This section searches 11 crystals that contain indium for a volume per atom of 12.989 Å³, within 0.800 Å³. Each candidate is calculated in turn with SevenNet-l3i5 in SevenNet.

The table below lists the known mean atomic mass of each candidate.

\begin{tabular}{lr}
\hline
candidate & mean atomic mass (u) \\
\hline
InNiCu (P3m1) & 79.02 \\
ZnIn2S4 (I-4) & 60.47 \\
GaInN2 (Cm) & 53.14 \\
Al2Ga2InSbAs4 (Cm) & 72.97 \\
In6Sb3AsP2 (Pmm2) & 99.26 \\
GaInS2 (I222) & 62.17 \\
In2CdSiO6 (R-3) & 46.61 \\
Al3InSb4 (P-43m) & 85.35 \\
Ga3InN4 (Pmn2\_1) & 47.50 \\
AlInAg2O4 (P1) & 52.69 \\
AlGa2InO6 (R3) & 37.72 \\
\hline
\end{tabular}

Within crystals that contain indium, the volume per atom is mostly larger where the mean atomic mass is higher. This rule from earlier results directs the search.

Al2Ga2InSbAs4 is calculated first. It gives 26.156 Å³. The value is above the target. The next candidate should have a lower mean atomic mass. In2CdSiO6 has 46.61 u, and it gives 11.820 Å³. The straight line through the last two results points to a mean atomic mass of about 48.76 u. The next candidate is Ga3InN4, at 47.50 u. Its value is 12.723 Å³. This value is close enough to the target. No further crystal is checked.